The aim is to find the biaxial strain in the (001) plane at which C (diamond) has a volume per atom of 5.52 Å³ (tolerance 0.01 Å³). Calculations were run with GFN1-xTB in tblite 0.8.0. The available settings are limited to -1.5, -1, -0.5 and 0 %.

The first run, at -1.5 %, gives 5.44 Å³.

The value so far is too low. Since stretching a crystal usually gives it more volume, the next run used -1 %, which gave 5.48 Å³.

The last two runs, joined by a straight line, point to about -0.50 %. Taking the nearest available setting, -0.5 %, gives 5.52 Å³.

The result falls within the tolerance, which completes the search.